At which pressure does the elastic constant C33 of InTlSe2 (I4/mcm) come to 107.82 GPa, within 2.00 GPa? This is determined here with PET-OMAD-S calculations carried out in UPET. It should be kept in mind that the runs are restricted to the settings 1.5, 3, 4.5 and 6 GPa.

As a starting point, a run at 4.5 GPa yields 103.06 GPa. This is too low, and a single run does not show which way the setting should move, so a second run is made at 6 GPa. It gives 112.71 GPa. Since the target of 107.82 GPa falls between the results for 4.5 GPa and 6 GPa, and these are neighbouring settings, no setting in between is available to try. Neither result is within the tolerance, so the search stops here. The better of the two is 4.5 GPa, with 103.06 GPa, and interpolating linearly gives about 5.2 GPa as the point where the target would be met.